Screening crystals of space group Cm that contain antimony for a prescribed band gap

Among 10 crystals of space group Cm that contain antimony, we look for one with a band gap of 0.57 eV within 0.02 eV. The band gap is calculated for one candidate at a time with RPBE in GPAW 26.7.0. The crystal structures had been relaxed beforehand with a different method, PBEsol. The mean atomic mass is available for all candidates and appears in the following table.

```
candidate      mean atomic mass (u)
BiSb3Te4Se2                     124
Au4Pb2SbP3                      142
Al2GaInSb4                       91
Ga2In4Sb2AsP3                    84
In4SbAs3                        101
BiSbTe2S                        124
Au4Pb2SbAs3                     155
Al2Ga4SbP5                       51
Al6Sb3As2P                       59
Sn2Sb2Se5                        97
```

Earlier results for crystals of space group Cm that contain antimony show that those with a higher mean atomic mass mostly have a smaller band gap. This guides the choice among the candidates. Candidate 1 is Au4Pb2SbAs3. Its band gap is 0.00 eV. The value lies below the target. The next choice is Al2GaInSb4, with a lower mean atomic mass of 91 u. It gives 0.57 eV. This crystal meets the target within the tolerance. The search is complete.